## Finding the strain along [001] under uniaxial stress that gives InCuW2O8 (P2) a chosen minimum direct gap

For InCuW2O8 (P2), the strain along [001] under uniaxial stress is varied until the minimum direct gap reaches 0.74 eV within 0.01 eV, with each run calculated by PBEsol in Quantum ESPRESSO 7.5. The choice is limited to -2, -1, 0, +1 and +2 %, because runs were possible only at these settings.

The search begins at 0 %, and the result there is 0.70 eV. This is too low, and one run does not show which way to go, so a second run is made at +1 %. It gives 0.66 eV. A linear estimate from the last two runs puts the target at about −1.0 %, so the next run is at −1 %, the nearest setting available. It gives 0.74 eV. The result lies close enough to 0.74 eV to count as a match, and the search stopped here.